Which of 14 crystals that contain thallium has a mean nearest-neighbour distance of 2.318 Å, within 0.030 Å? To answer this, the candidates are calculated one at a time with PBE+D3(BJ) in VASP 6.6.1.

The following table gives the mean atomic mass of every candidate. This property is known in advance.

```
candidate,structure,mean atomic mass (u)
K2InTlSe2O2,Pmm2,73
TlAuCl4,C2/m,91
Al2Tl2Se3S,P3m1,91
GaTlTeSe,P6_3mc,120
Na2Tl2Br2O,I4/mmm,90
AlGaTl2Se3S,P3m1,97
CsTlBr3,cubic perovskite,115
GaTlTeS,R3m,108
GaTlTeSe,P-6m2,120
Tl2BiSb,P4/mmm,185
LuTlPI,R3m,134
InTlTe3,R3m,140
Tl8TeSe4S3,P3m1,136
LiTlSO,P4/nmm,65
```

Earlier results for crystals that contain thallium show that those with a higher mean atomic mass mostly have a larger mean nearest-neighbour distance. This guides the choice.

The search starts with Tl2BiSb. It gives 3.345 Å.

This is too high. So the next candidate should have a lower mean atomic mass. It is LiTlSO, with a mean atomic mass of 65 u. It gives 2.333 Å.

So this crystal meets the target of 2.318 Å. The search stops.